Identifying a crystal with a chosen change in volume per atom among silver-doped crystals

We search 8 silver-doped crystals for one with a change in volume per atom of 0.6 % to within 0.1 %, computing each candidate in turn with PBEsol in VASP.

The candidates and their distance to the site's neighbours, as obtained in earlier calculations, are:

```
candidate   crystal structure                                                               defect  mean distance to neighbours (Å)
Al4CuRu                  I422                                           Ag-doped, cell of 24 atoms                             2.63
MgZnO2                   P3m1                                           Ag-doped, cell of 36 atoms                             2.19
SrPb3Se2S2               R-3m                                           Ag-doped, cell of 32 atoms                             2.92
MgNi                CsCl type                                           Ag-doped, cell of 32 atoms                             2.69
PdIr2                  I4/mmm  Ag-doped, −0.8% biaxial strain in the (001) plane, cell of 27 atoms                             2.73
Si3GeO8                  Cmmm                                           Ag-doped, cell of 48 atoms                             1.99
Si3SnO8                  Cmmm                                           Ag-doped, cell of 24 atoms                             2.02
LiSiNO                 Pca2_1                                           Ag-doped, cell of 32 atoms                             2.24
```

Prior data on silver-doped crystals link a larger distance to the site's neighbours with a smaller change in volume per atom in most cases. This relation directs the search. For Ag-doped MgNi, the first candidate, the change in volume per atom comes out as 2.0 %. The result exceeds the target. We turn to Ag-doped SrPb3Se2S2, whose distance to the site's neighbours is larger at 2.92 Å, and obtain −2.6 %. From a straight line through the latest two points, the target corresponds to a distance to the site's neighbours of about 2.76 Å. We calculate Ag-doped PdIr2 (2.73 Å), the closest match, and obtain 0.4 %. No remaining candidate has a distance to the site's neighbours in the expected range of 2.69 Å to 2.73 Å, a range that follows from the results and the search rule together. The search therefore stops after three runs. The closest result is 0.4 %, for Ag-doped PdIr2.